The lattice parameter a of LiScF4 (R-3m) depends on the pressure, and PET-OMat-S runs in UPET 0.3.1 are used to find where it reaches 3.6985 Å, within 0.0040 Å. Only the settings 0, 2.5, 5 and 7.5 GPa are supported for runs.

The first run, at 0 GPa, gives 3.7228 Å. The current value is too high. Since pressure usually shortens the lattice parameters, the next run uses 2.5 GPa, which gives 3.6957 Å. The target of 3.6985 Å is met within the tolerance after two runs.